### Adjusting the biaxial strain in the (001) plane to set the density of Hf3Nb5N8 (Fmm2)

The question here is which biaxial strain in the (001) plane brings the density of Hf3Nb5N8 (Fmm2) to 10.526 g/cm³ within 0.040 g/cm³, and we address it with PBEsol in VASP. Because the runs could be performed only at -3, -1.5, 0, +1.5 and +3 %, the search for the wanted value is restricted to these settings.

Starting at 0 %, the calculation returns 10.743 g/cm³.

The value so far was too high. Because stretching a crystal usually lowers its density, the next run used +1.5 %, which gave 10.524 g/cm³.

The value is therefore acceptable, and the search concludes after two runs in total.

By interpolation between the runs, the setting for exactly 10.526 g/cm³ is about +1.49 %.